So here's the problem: for HfSeS (single layer), what share of Se replaced by Te gives a band gap of 1.22 eV, to within 0.08 eV? We'll work it out with HSE06 calculations in VASP 6.6.1. Before these calculations, the crystal structures had already been relaxed with r2SCAN. We can only run the calculation at a fixed set of settings, namely 0, 25, 50 and 75 %.

We start at 75 % and get 0.39 eV. So the opening run was at the edge of the range, and it gave too low a value. There is no room to go further out, which means every remaining candidate is on one side. We take 25 % next and get 1.04 eV.

A straight line through the last two results hits the target at roughly 11 %. The nearest setting to that is 0 %, which gives 1.46 eV. Here we run out of settings. The target, 1.22 eV, falls between the results for 0 % and 25 %, which sit next to each other in the list, yet both miss the tolerance. The nearest is 25 % with 1.04 eV, and a linear estimate between them puts the target at roughly 14 %.